At which biaxial strain in the (001) plane does the density of CaCl2 (fluorite) reach 2.48 g/cm³, within 0.01 g/cm³? SevenNet-l3i5+D3(BJ) calculations in SevenNet 0.13.0 answer this. Only 0, +1, +2 and +3 % are available as settings for the runs.

We start at +2 % and obtain 2.41 g/cm³. The current result is too low. We use the fact that stretching a crystal usually lowers its density and choose 0 % as the next setting. This run gives 2.49 g/cm³. The result meets the target 2.48 g/cm³ within the tolerance, and we stop here after two runs.